The question for this entry: at which share of S replaced by Se does the lattice parameter b of HfSnS4 (P3m1) reach 3.760 Å, within 0.006 Å? We answer it with PBE+D3(BJ) calculations in the unnamed plane-wave code. The setup allows runs at 0, 37.5, 50, 87.5 and 100 % and at nothing in between.

Starting point: 37.5 %, which gives 3.693 Å. Too low, but one point says nothing about the direction. A second run at 87.5 % gives 3.761 Å. That is within the tolerance, so the search ends here. By interpolation between the runs, 3.760 Å exactly corresponds to about 86.8 %.